Find the biaxial strain in the (001) plane for which the mean nearest-neighbour distance of HfTiPb2O6 (Pmm2) equals 2.049 Å, within 0.001 Å. The calculations use SevenNet-l3i5 and run in SevenNet 0.13.0. Calculations are available only at -3, -2, -1 and 0 %.

First, a run at 0 %. This gives 2.057 Å. The value so far is too high. We know that stretching a crystal usually moves its atoms apart. So the next setting is -2 %, on the side this points to. It gives 2.041 Å. Draw a straight line through the last two results. It meets the target near -1.0 %. We run at -1 %, the closest setting. The result is 2.049 Å. The target of 2.049 Å is reached within the tolerance. The search ends after three runs.